Target: a mean nearest-neighbour distance of 2.811 Å for YMg3Si2 (P6/mmm), within 0.001 Å, to be reached by adjusting the pressure. Runs use PET-MAD-S 1.6 in UPET 0.3.1. Runs are possible only at 0, 0.5, 1 and 1.5 GPa.

A first calculation at 0 GPa yields 2.819 Å. Pressure usually brings the atoms closer together. With the current value too high, that points to 1 GPa, which gives 2.805 Å. A straight line through the last two runs reaches the target at about 0.57 GPa. The nearest available setting is 0.5 GPa, which gives 2.812 Å. Target reached within the tolerance after three runs, so no further runs are needed.